Which of 14 crystals of space group R-3 has a band gap of 3.0 eV, within 0.2 eV? To answer this, the band gap was calculated one candidate at a time using r2SCAN in GPAW.

Earlier calculations provide the volume per atom of all the candidates, and these values are collected in the following table.

| candidate | volume per atom (Å³) |
|---|---|
| Sr3WO6 | 16.076 |
| Pd3PtAs8 | 18.210 |
| TlSbO3 | 18.215 |
| TlMo6Se8 | 22.208 |
| CaZnC2O6 | 10.712 |
| C | 5.608 |
| TiCoO3 | 10.241 |
| Ca3WO6 | 13.933 |
| PdPt3As8 | 18.122 |
| NbAl10W | 15.573 |
| KTaO3 | 15.212 |
| LuScB2S6 | 20.037 |
| LiSbF6 | 12.655 |
| Ba3WO6 | 18.662 |

The choice of candidates was guided by earlier results for crystals of space group R-3, which show that those with a larger volume per atom mostly have a smaller band gap.

The search begins with LiSbF6, for which the calculation gives 6.5 eV.

The value is above the target, so the search moves to a candidate with a larger volume per atom. This is LuScB2S6, whose volume per atom is 20.037 Å³, and it gives 2.0 eV.

According to a straight line through the last two results, a volume per atom of about 18.397 Å³ should meet the target. The closest of the remaining crystals is TlSbO3, with 18.215 Å³, which gives 3.0 eV.

That is within the tolerance, which identifies this crystal as the one being searched for.